Determination of the biaxial strain in its plane at which MoO3 (single layer) reaches a target band gap

The question is at which biaxial strain in its plane the band gap of MoO3 (single layer) equals 1.725 eV, to within 0.030 eV. It is answered by PBE+SOC calculations carried out in SIESTA. Atomic positions and cell parameters were taken from a preceding PBEsol relaxation. Runs are available only at the following settings: -1.5, -0.75, 0, +0.75 and +1.5 %.

The initial calculation at 0 % yields 1.581 eV. Since the value falls short of the target and a single point gives no slope, a run at -0.75 % follows. Result: 1.447 eV. From a linear estimate the target lies at about +0.81 %. At +0.75 %, the nearest available setting, the value is 1.708 eV. The search is terminated: the tolerance is satisfied after three runs.